## Reaching a target mean nearest-neighbour distance in Al4As3P (Pmm2) by varying the biaxial strain in the (001) plane

To find the biaxial strain in the (001) plane at which Al4As3P (Pmm2) has a mean nearest-neighbour distance of 2.424 Å, within 0.001 Å, a series of PBEsol calculations was run in VASP. Only the settings 0, +1, +2 and +3 % were available for the runs.

Starting from +3 %, the first result is 2.441 Å. At this point the result is too high. It is known that stretching a crystal usually moves its atoms apart. This points the search toward +2 %, where the value is 2.433 Å.

A straight line through the last two runs reaches the target at about +0.9 %. The nearest available setting is +1 %, which gives 2.425 Å. This is within the tolerance of the target, so the search ends here.